Goal: a density of 6.76 g/cm³ ± 0.20 g/cm³ among 13 crystals of space group P-1. Candidates are calculated one by one (PBE, the unnamed code). Already available for all candidates is the mean atomic mass:

| candidate | mean atomic mass (u) |
|---|---|
| Li2BiAsCl12 | 45 |
| La2NiSiO6 | 46 |
| Cu4P2O9 | 31 |
| La2FeSiO6 | 46 |
| MnCuRh2F12 | 35 |
| Sc8Al2GaInN12 | 32 |
| Li2CuW2O8 | 44 |
| NiCuRh2F12 | 35 |
| CaGe2O5 | 33 |
| Y4Ti3NiO12 | 37 |
| Gd4Lu3ScO12 | 70 |
| Gd4LuSc3O12 | 57 |
| LaMnFeIr2As12 | 90 |

The choice is guided by earlier results for crystals of space group P-1: a higher mean atomic mass mostly means a higher density.

For NiCuRh2F12, tried first, the density comes out at 4.58 g/cm³.

The result is too low. Gd4LuSc3O12, with the higher mean atomic mass of 57 u, follows and gives 7.17 g/cm³.

Too high. Next is La2NiSiO6, whose mean atomic mass is lower (46 u). Result: 6.74 g/cm³.

This is the crystal sought. The search took three runs.